To find a crystal with a minimum direct gap of 0.852 eV (tolerance 0.040 eV) among 10 crystals that contain niobium, we calculated candidates individually with PBE+D3(BJ) in GPAW. Below, the candidates are listed together with their mean nearest-neighbour distance, taken from earlier calculations.

| candidate | structure | mean nearest-neighbour distance (Å) |
|---|---|---|
| Nb2BiSbCl16 | C2 | 2.3840 |
| NbBiC2 | P6_3mc | 2.1170 |
| TaNbMo2O11 | R3m | 1.8042 |
| NaNbSb2O6 | P4mm | 2.0696 |
| ScNbP2Br2 | Pm | 2.5105 |
| NbBiCl8 | C2/m | 2.4318 |
| NbBiI8 | C2/m | 2.8457 |
| NbS2Cl2 | C2/m | 2.3270 |
| ScNbP2I2 | Pm | 2.5820 |
| Li2NbPS6 | R3 | 2.1726 |

Guided by earlier results for crystals that contain niobium, candidates were chosen on the basis that a larger mean nearest-neighbour distance mostly goes with a smaller minimum direct gap among them.

With TaNbMo2O11 as the first candidate, the minimum direct gap is 2.387 eV. With the value above the target, we turned to ScNbP2I2, whose mean nearest-neighbour distance is larger at 2.5820 Å, giving 0.774 eV. From the last two results, a straight line meets the target at a mean nearest-neighbour distance of roughly 2.5444 Å. Among those left, ScNbP2Br2 is nearest with 2.5105 Å, and its result is 0.867 eV. Since its value matches the target of 0.852 eV within the tolerance, this crystal is the one that was looked for.